Target degree of spin polarisation near the Fermi level: a search through crystals of space group P2/m

Of 12 crystals of space group P2/m, one was sought with a degree of spin polarisation near the Fermi level of 67.6 %, within 2.0 %. The degree of spin polarisation near the Fermi level was calculated candidate by candidate, using PBE in GPAW 26.7.0. Before these runs, the structures had been relaxed using PBEsol. Candidates, with their mean atomic mass already known:

| candidate | mean atomic mass (u) |
|---|---|
| HfTiCr2N4 | 48 |
| CoNi2Cu | 60 |
| MnFe2Ni3 | 57 |
| TiCr2MoN4 | 38 |
| Fe4Ni5Pt | 71 |
| CoPd2Pt | 117 |
| VFeB8 | 19 |
| CoNiPd2 | 83 |
| MnFeB8 | 20 |
| VPtTe4 | 126 |
| CoNiPt2 | 127 |
| Al5CoCu3 | 43 |

For crystals of space group P2/m, earlier results showed mean atomic mass and degree of spin polarisation near the Fermi level rising together: where the mean atomic mass was higher, the degree of spin polarisation near the Fermi level was mostly higher as well. The candidates were chosen accordingly.

The first crystal calculated was VFeB8, with a result of 28.7 %.

Result too low. Moved to a higher mean atomic mass with Fe4Ni5Pt (71 u): 46.1 %.

The last result was below the target. Next was CoPd2Pt, chosen for its higher mean atomic mass of 117 u, and it gave 58.0 %.

Below target, so the search went to CoNiPt2, whose mean atomic mass of 127 u is higher. Result: 67.4 %.

Its result lay within the tolerance, so this was the crystal looked for. The search ended after four runs.